### A search over the pressure for a given volume per atom of HfNbN2 (P-6m2)

Task: find the pressure that gave HfNbN2 (P-6m2) a volume per atom of 10.85 Å³, to within 0.03 Å³. The calculations were done with PBE in Quantum ESPRESSO. Calculations were limited to the settings 0, 5, 10 and 15 GPa.

The first run, at 0 GPa, gave 11.21 Å³. The result so far was too high. Since pressure lowers the volume per atom, the next run used 10 GPa, which gave 10.85 Å³. This fell within the tolerance, so the search was complete after two runs.